**Dependence of the lattice parameter a of YSc4N5 (C2/m) on share of N replaced by C**

The share of N replaced by C at which the lattice parameter a of YSc4N5 (C2/m) reaches 10.833 Å, within 0.002 Å, is determined from MACE-MPA-0 calculations performed with MACE 0.3.16. No settings other than 0, 4, 6.67 and 10 % were available for the calculations.

An initial run at 0 % yields 10.807 Å. The value from the first run at an extreme setting was found to be too low, which left settings on one side only. 4 % was taken next and gave 10.824 Å. The target is estimated at roughly 6.1 % by a straight line through the last two points. The calculation is performed at the nearest available setting, 6.67 %, giving 10.833 Å. The tolerance is therefore satisfied, and the search was completed after three runs.